This work finds, by LDA calculations with the unnamed plane-wave code, the biaxial strain in the (10-10) plane for which the maximum zone-centre phonon frequency without LO shift of La2O3 (P-3m1) equals 451.67 cm⁻¹ to within 0.70 cm⁻¹. Within this study, simulations are restricted to -2.4, -1.2, 0, +1.2 and +2.4 %.

At 0 %, the initial calculation yields 447.34 cm⁻¹. Below target after one run, the search continues at +2.4 %, with a result of 442.69 cm⁻¹. The linear estimate from the last two runs is about -2.2 %. At -2.4 %, nearest to it, the result is 456.96 cm⁻¹. The target lies between the results at -2.4 % and 0 %, so -1.2 % is tried next. It gives 451.78 cm⁻¹. Agreement with the target of 451.67 cm⁻¹ is within the tolerance, which concludes the search after four runs.